Search among 11 crystals of space group I-42d for a formation energy of −0.2995 eV/atom, tolerance 0.0400 eV/atom. Method: PBEsol in the unnamed code, one candidate per run. Known mean atomic mass for all candidates:

| candidate | mean atomic mass (u) |
|---|---|
| ScAlN2 | 25 |
| CuInS2 | 61 |
| GaAgSe2 | 84 |
| Tl2GeTe | 152 |
| Hf2GeN4 | 69 |
| ZnBeS2 | 35 |
| InAuS2 | 94 |
| InAgSe2 | 95 |
| NaGaTe2 | 87 |
| In2SnTe | 119 |
| AlAgSe2 | 73 |

For crystals of space group I-42d, earlier results show a trend: those with a higher mean atomic mass mostly have a higher formation energy. The search uses this.

We start with In2SnTe. Result: −0.0970 eV/atom. The result is above target. We move to a lower mean atomic mass and pick InAuS2 (94 u). Result: −0.2968 eV/atom. That matches the target of −0.2995 eV/atom. This is the crystal sought.